This brief records a search among 11 crystals of space group R3m for a Debye temperature of 581.5 K (tolerance 10.0 K). Each candidate is calculated in turn with MACE at the MACE-MPA-0 level. Earlier calculations provide the volume per atom for every candidate, as given in the following table.

| candidate | volume per atom (Å³) |
|---|---|
| Sb7As | 31.2 |
| HfTi2Nb2N5 | 10.5 |
| Si7GeSnC7 | 12.3 |
| ScZn3InO6 | 12.9 |
| Si5Ge9 | 22.2 |
| In5As4N | 26.7 |
| BaTiS3 | 22.9 |
| Cu2SiGeAs2S2 | 20.1 |
| Co2NiRu | 11.9 |
| HfV4CN4 | 9.4 |
| ZrTaSiC | 15.0 |

The selection is guided by a trend seen in earlier results for crystals of space group R3m: those with a larger volume per atom tend to have a lower Debye temperature.

For the first candidate, ScZn3InO6, the Debye temperature comes out as 421.6 K. The result is too low, so a crystal with a smaller volume per atom is taken next: HfV4CN4, with a volume per atom of 9.4 Å³. It gives 583.7 K. With this result inside the tolerance, the crystal is identified and the search stops.